The aim is to determine at which thickness of a film with (010) faces the density of states near the Fermi level of NiPtRu2 (C2/m) reaches 2.17 states/eV per atom, within 0.02 states/eV per atom. This is addressed with calculations at the PBE level in SIESTA 5.4.2. Calculations are available only at 4, 5.4, 6.7 and 8.1 Å.

At 8.1 Å, the starting point, the calculation gives 1.76 states/eV per atom.
A value that is too low at the very edge of the range leaves only one direction open. Accordingly, 5.4 Å is tried next, with a result of 1.93 states/eV per atom.
Since the previous step went the right way but fell short, the next setting lies further on, at 4 Å. It gives 2.18 states/eV per atom.
With this result inside the tolerance, the search is complete after three runs.

A complete list of the runs, in the order in which they were made, is given in the table below.

```
thickness (Å),DOS within 0.2 eV of the Fermi level (states/eV per atom)
8.1,1.76
5.4,1.93
4,2.18
```